Which of 12 crystals that contain silicon has a density of states near the Fermi level of 0.50 states/eV per atom, within 0.02 states/eV per atom? To find out, we calculate the density of states near the Fermi level with SCAN in GPAW 26.7.0 for one candidate after another. The following table lists the known mean atomic mass of each candidate.

\begin{tabular}{lrr}
\hline
candidate & structure & mean atomic mass (u) \\
\hline
SiC & rock salt & 20 \\
Ba3Al3SiGe2 & R32 & 74 \\
Si3Ge4Sn & P3m1 & 62 \\
TaSi & I-4m2 & 105 \\
GaSi & I-4m2 & 49 \\
SiPb & I-4m2 & 118 \\
CoNiSiGe & Pmm2 & 55 \\
NiSi2 & fluorite & 38 \\
SiC & WC type & 20 \\
SiPb2 & fluorite & 147 \\
SiPb & CsCl type & 118 \\
SiGe & I-4m2 & 50 \\
\hline
\end{tabular}

For crystals that contain silicon, earlier results suggest that a higher mean atomic mass usually comes with a higher density of states near the Fermi level, and the search follows this.

The search begins with SiC (WC type), and the result is 0.26 states/eV per atom. The value lies below the target. The next candidate, Ba3Al3SiGe2, has a higher mean atomic mass of 74 u and yields 0.50 states/eV per atom. The search therefore ends with this crystal.